Which of 9 crystals of space group R32 reaches a band gap of 1.154 eV, within 0.200 eV? Candidates are calculated one after another with PBE in VASP 6.6.1. The candidates and their mean nearest-neighbour distances, from earlier calculations:

```
candidate    mean nearest-neighbour distance (Å)
LaAl2FeO6                                  1.965
Ca2SiCO6                                   1.622
TiCrO3                                     1.990
NaBe2BO3F2                                 1.593
RbZn2BCl2O3                                1.932
AlGaSe3                                    2.560
SrSc2TiO6                                  1.976
BaTiAl2O6                                  1.932
AlGaO3                                     1.914
```

Earlier results for crystals of space group R32 show that those with a larger mean nearest-neighbour distance mostly have a smaller band gap. This guides the choice of the next candidate. The first candidate is AlGaSe3, with a band gap of 0.000 eV. SrSc2TiO6 follows, chosen for its smaller mean nearest-neighbour distance of 1.976 Å. Result: 2.213 eV. The result is above target. Next is TiCrO3, with a larger mean nearest-neighbour distance of 1.990 Å, giving 0.000 eV. The search rule, applied to the data collected, narrows the required mean nearest-neighbour distance to between 1.976 Å and 1.990 Å. None of the candidates still untested lies inside these limits. SrSc2TiO6 came closest, with 2.213 eV. The search is therefore stopped without a crystal that meets the target of 1.154 eV.